Calculations with r2SCAN in VASP are carried out at several settings of biaxial strain in the (001) plane in order to determine where the in-plane stress of Ge2Sn4Te3Se3 (P2/m) reaches 0.372 GPa, within 0.080 GPa. Calculations are available only at the following settings: -1, -0.5, +0.5 and +1 %.

An initial calculation at -0.5 % yields -0.406 GPa.

The present value is too low. As more stretching needs more tensile stress, the appropriate next setting is +0.5 %. The calculation at this setting gives 0.387 GPa. As this lies within the tolerance, the search terminates here.